I want the strain along [0001] under uniaxial stress that brings the density of TiReSi (P-62m) to 9.956 g/cm³, within 0.004 g/cm³, and I find it through SevenNet-l3i5 calculations in SevenNet 0.13.0. The available settings are 0, +1, +2 and +3 %. I cannot run the calculation at any other value.

I start at 0 %, which gives 10.016 g/cm³. The value so far is too high. Since stretching a crystal usually lowers its density, I moved to +1 %, which gave 9.985 g/cm³. A straight line through the last two runs reaches the target at about +1.9 %. The nearest available setting is +2 %, which gives 9.958 g/cm³. With that, the target is met and no further runs are needed.